A search among crystals that contain titanium for a target effective electron mass

Which of 12 crystals that contain titanium has an effective electron mass of 2.99 mₑ, within a tolerance of 0.03 mₑ? To answer this, the effective electron mass of individual candidates is calculated in turn with MS2 in VASP. Prior to these calculations, the crystal structures were relaxed with PBEsol.

The following table lists the band gap of the candidates, taken from earlier calculations.

```
candidate  structure  band gap (eV)
BaCaTi2O6      I-42m           2.36
Sr2HfTiO6     P4/mmm           2.81
TiSiC2        P6_3mc           1.31
HfTiSi2C4       P3m1           1.14
BaSrTi2O6       P4mm           2.22
Lu2Ti2O7       Fd-3m           2.97
La2Ti2O7       Fd-3m           3.33
TiSiO4        P6_3mc           4.49
HfTiPb2O6     P4/mmm           2.34
Sr3HfTiO7       I4mm           2.22
Ba2HfTiO6     P4/mmm           2.66
TiSiSn2O8       P3m1           3.41
```

For crystals that contain titanium, previous results suggest that the band gap and the effective electron mass tend to rise together: those with a larger band gap mostly have a larger effective electron mass. This serves as a guide in the present search.

For Sr3HfTiO7, the first crystal considered, the effective electron mass comes out as 0.70 mₑ. Since the result falls short of the target, the next candidate is chosen with a larger band gap. This is TiSiO4, with a band gap of 4.49 eV, and its calculation yields 2.98 mₑ. As this value is within the tolerance of the target, the search is concluded, and this crystal is the one sought.